**Finding a crystal of the required mean nearest-neighbour distance among crystals of four elements**

We are looking for a crystal with a mean nearest-neighbour distance of 2.01 Å, give or take 0.03 Å, among 12 crystals of four elements. Each candidate is calculated in turn with PBEsol, using Quantum ESPRESSO. For guidance, the known mean atomic mass of each candidate:

| candidate | mean atomic mass (u) |
|---|---|
| TaNbVN3 (P3) | 61.14 |
| Fe2CoPt2Ir3 (Pmm2) | 142.18 |
| BaCaSb4O12 (P-31m) | 47.58 |
| Li2NbSbO6 (R-3) | 32.45 |
| Ta2Nb2SiN2 (I-4m2) | 86.26 |
| YSc2InN4 (P4mm) | 43.71 |
| Al4CdCuO8 (F-43m) | 29.42 |
| Sr2TiRuO6 (P4/mmm) | 42.02 |
| Mg3ZnSn2O8 (R-3m) | 35.98 |
| Cd3HgTeSe3 (P3m1) | 112.79 |
| Ba2TiPbO6 (P4/mmm) | 62.57 |
| ScAlInN3 (I4mm) | 38.13 |

Earlier results for crystals of four elements show that those with a higher mean atomic mass mostly have a larger mean nearest-neighbour distance, which guides the choice here.

The first candidate is Al4CdCuO8, and its mean nearest-neighbour distance comes out as 1.94 Å. Below target, hence a candidate with a higher mean atomic mass: Sr2TiRuO6, with 42.02 u, giving 2.10 Å. The last two results, joined by a straight line, point to a mean atomic mass of about 34.93 u. Running Mg3ZnSn2O8 (35.98 u), the nearest remaining, gives 2.01 Å. That is the one. Three runs in all.